Strain normal to the plane of WP2 (Cmc2_1) as a function of biaxial strain in the (100) plane

Target: a strain normal to the plane of -0.66 % ± 0.10 % for WP2 (Cmc2_1). Parameter varied: biaxial strain in the (100) plane. Method: CHGNet 0.3.0, the chgnet package. The available settings are limited to -1, -0.5, +0.5 and +1 %, and each run uses one of these.

Starting at -0.5 %, the calculation yields 0.72 %. At this stage the result is too high, and a crystal that is stretched in a plane usually gets thinner across it. Setting +0.5 % is therefore run next. It gives -0.70 %. This meets the target of -0.66 % within the tolerance, and the search stops here.